The aim here is to find the biaxial strain in the (010) plane that gives Nb8C5N (Cmmm) a density of 8.076 g/cm³, within 0.009 g/cm³. I ran the calculations with LDA in VASP 6.6.1. Runs can be done at -1.5, -1, -0.5 and 0 % and at no other setting.

My first run was at 0 %. It gave 8.015 g/cm³. The value so far is too low. Since stretching a crystal usually lowers its density, I moved to -1 %, which gave 8.132 g/cm³. Following a straight line through the last two runs leads to about -0.52 %. The nearest available setting, -0.5 %, gave 8.073 g/cm³. Since this lies within the tolerance, no further runs were needed. The search took three runs in total.

The table below lists every run described above, in the order in which I made them.

```
strain (%),density (g/cm³)
0,8.015
-1,8.132
-0.5,8.073
```